## Crystals that contain titanium: screening by formation energy

Which of 14 crystals that contain titanium has a formation energy of -0.61 eV/atom, within 0.10 eV/atom? Candidates are calculated one at a time with r2SCAN in VASP 6.6.1. The table below collects the mean nearest-neighbour distance of each candidate, known from previous calculations.

```
candidate            mean nearest-neighbour distance (Å)
ZrTi3Se8 (C222)                                   2.5430
TiSeS (I2_12_12_1)                                2.3140
ZrTi2Ge3O9 (P4/mmm)                               2.0846
TiNbWC3 (P3m1)                                    2.1869
ZrTiS4 (C2/m)                                     2.4058
TiZnCu2Te4 (Aem2)                                 2.5725
Hf2TiWC4 (C2/m)                                   2.2127
Ba2TiVO6 (P4/mmm)                                 2.1415
HfTiTa2Si4 (Pmm2)                                 2.6725
ZrTi3N4 (C2/m)                                    2.1120
ZrHfTi2O8 (C2/m)                                  1.9897
SrTiO2 (R3m)                                      2.0453
TiSn3Se2S6 (C2)                                   2.5191
TiTaGe2 (P4/mmm)                                  2.7785
```

Among crystals that contain titanium, a larger mean nearest-neighbour distance has mostly gone with a higher formation energy in earlier results, so the choice is made with that in mind. ZrHfTi2O8 is calculated first and gives -3.43 eV/atom. Too low. Next is HfTiTa2Si4, which has a larger mean nearest-neighbour distance (2.6725 Å), giving -0.32 eV/atom. The two most recent results, joined by a straight line, point to a mean nearest-neighbour distance of roughly 2.6088 Å. TiZnCu2Te4, with 2.5725 Å, is the nearest remaining candidate, and its calculation gave -0.35 eV/atom. With the value too high, TiSn3Se2S6 comes next for its smaller mean nearest-neighbour distance of 2.5191 Å, and it gives -0.67 eV/atom. This is the crystal we were looking for, so the search stops here.